Calculations at the PBE level with VASP were used to find the share of Pd replaced by Ni for which the density of YAlPd (P-62m) equals 5.840 g/cm³ to within 0.040 g/cm³. Runs can be performed only at the settings 0, 33.3, 66.7 and 100 %, and no intermediate values are accessible.

A first run at 100 % gave 5.289 g/cm³. The first run was performed at an end of the range of settings and fell short of the target. The remaining candidates therefore lay on one side only, and the calculation was repeated with 66.7 %, giving 5.586 g/cm³. From a straight line through the two most recent points, the target is expected at about 38 %. The run at 33.3 %, the nearest available setting, yielded 5.846 g/cm³. Agreement within the tolerance was thereby reached after three runs, and the search was ended.